**Search among crystals that contain barium for a given Debye temperature**

The task is to find, among 12 crystals that contain barium, one with a Debye temperature of 168.1 K to within 10.0 K. Candidates are calculated one by one with PET-MAD-S 1.6 in UPET. The following table gives, for each candidate, the mean nearest-neighbour distance as found in earlier calculations.

```
candidate,structure,mean nearest-neighbour distance (Å)
BaMg2Pb,P4/mmm,3.34
Ba4HCl4F3,I-42m,2.84
BaSeO3,P2_1/m,1.92
BaSrZn2N2F2,P2_1/m,2.27
Ba2AuClO2,R-3m,2.42
BaAlGe,P-6m2,2.88
BaSrSi12,Amm2,2.51
Ba2ZrTiO6,Fm-3m,2.18
BaSrF4,P4/nmm,2.58
Ba2CaMoO6,Fm-3m,2.16
Ba2SrSO6,Fm-3m,2.00
BaSrCl4,P4/mmm,3.07
```

For crystals that contain barium, earlier calculations indicate that the Debye temperature is mostly lower where the mean nearest-neighbour distance is larger. The selection of candidates follows this trend. The first candidate is BaSrZn2N2F2, with a Debye temperature of 308.2 K. The value lies above the target, so Ba4HCl4F3, whose mean nearest-neighbour distance of 2.84 Å is larger, is calculated next, giving 238.2 K. The result exceeds the target. The next candidate is therefore BaSrCl4, whose mean nearest-neighbour distance is larger at 3.07 Å, and it yields 215.5 K. With the result above the target, BaMg2Pb follows, having a mean nearest-neighbour distance of 3.34 Å, which is larger. Its result is 171.8 K. With the target of 168.1 K met within the tolerance, the search ends here, after four runs, with this crystal.